### Screening crystals of space group I4/mmm by formation energy

The question for this part of the work was which of 11 crystals of space group I4/mmm reaches a formation energy of -0.33 eV/atom, within 0.06 eV/atom. We answered it with PBEsol calculations in VASP, one candidate after another. Earlier calculations have already given the mean nearest-neighbour distance for every candidate, and these values are collected in the following table.

| candidate | mean nearest-neighbour distance (Å) |
|---|---|
| ZrAl8Co4 | 2.506 |
| InCo4Sn2Sb | 2.517 |
| NdNi2Si2 | 2.452 |
| Sr2Ca2AsPBr2 | 2.991 |
| Nb4N3 | 2.155 |
| Hf4N3 | 2.205 |
| ScAl2GaAs4 | 2.632 |
| BaLi2Ta2O7 | 2.045 |
| InAu3 | 2.912 |
| K2CdCl4 | 2.703 |
| Sn4PbTe5 | 3.140 |

Within crystals of space group I4/mmm, earlier results show the mean nearest-neighbour distance and the formation energy rising together for the most part, with a larger mean nearest-neighbour distance mostly meaning a higher formation energy, and this informed the order of the search.

1. We began with ZrAl8Co4 and obtained a formation energy of -0.53 eV/atom.
2. Since the value lay below the target, the next candidate was ScAl2GaAs4, which has a larger mean nearest-neighbour distance of 2.632 Å, and its calculation returned -0.38 eV/atom.

That matches the target of -0.33 eV/atom, and the search was complete.